The task is to find the pressure that brings the density of states at the Fermi level of YZr3HfAlN2 (P3m1) to 0.55 states/eV per atom. A deviation of up to 0.01 states/eV per atom is accepted. We use PBEsol in VASP. The calculations can be done at 0, 5, 10 and 15 GPa only.

The first run, at 15 GPa, gives 0.52 states/eV per atom. The search started from an extreme setting. That run gave a value that was too low. All remaining settings therefore lie on one side. The next choice was 5 GPa, which gave 0.59 states/eV per atom.

By a linear estimate from the last two runs, the target lies near 10.7 GPa. The closest setting is 10 GPa. Its result is 0.55 states/eV per atom. This is close enough to the target of 0.55 states/eV per atom. The search stops here.